At what biaxial strain in the (110) plane does CsO2 (I4/mmm) reach a Drude plasma energy of 1.76 eV, to within 0.01 eV? To find out, we run PBEsol calculations in the unnamed plane-wave code at several settings. Calculations are possible at 0, +1, +2 and +3 %, and at no other settings.

We start at 0 % and get 1.88 eV. With the first run at the end of the range already too high, every remaining candidate lies on one side. The workflow picks +1 % and obtains 1.85 eV. The last step went the right way but not far enough, so we go further, to +2 %. It gives 1.81 eV. A linear estimate from the last two runs suggests +3.2 %. The nearest setting on offer is +3 %, and it gives 1.77 eV. At +3 % we reach 1.77 eV, so the target is met. In all, four runs were needed.